Determination of the biaxial strain in the (001) plane that yields a prescribed in-plane stress in Sb4As3I3 (C2/m)

A sequence of runs with PBE+D3(BJ) in VASP is carried out to identify the biaxial strain in the (001) plane at which the in-plane stress of Sb4As3I3 (C2/m) equals -0.972 GPa within 0.100 GPa. The settings considered here are restricted to -2, -1, +1 and +2 %.

The search is begun at +2 %, where 1.076 GPa is found. It is known that more stretching needs more tensile stress. With the current value too high, the calculation was therefore repeated at +1 %, which yielded 0.538 GPa. A straight line through the last two runs reaches the target at about -1.8 %. The nearest available setting, -2 %, gives -0.923 GPa. The result is therefore sufficiently close to the target of -0.972 GPa, and no further runs were needed.